### Pressure required for a given product of resistivity and mean free path of Ta2C (CdI2 type)

The question is which pressure gives Ta2C (CdI2 type) a product of resistivity and mean free path of 22.20 ×10⁻¹⁶ Ω m², allowing 0.04 ×10⁻¹⁶ Ω m². It is settled by r2SCAN calculations in the unnamed plane-wave code. The data cover the settings 0, 3, 6 and 9 GPa and no others.

At 0 GPa, the starting point, the result is 22.42 ×10⁻¹⁶ Ω m². Too high a value at the very first setting, which lies at one end of the range, leaves settings on one side only. Of these, 3 GPa is tried next and gives 22.20 ×10⁻¹⁶ Ω m². That result meets the target of 22.20 ×10⁻¹⁶ Ω m² within the tolerance, so no further runs are needed.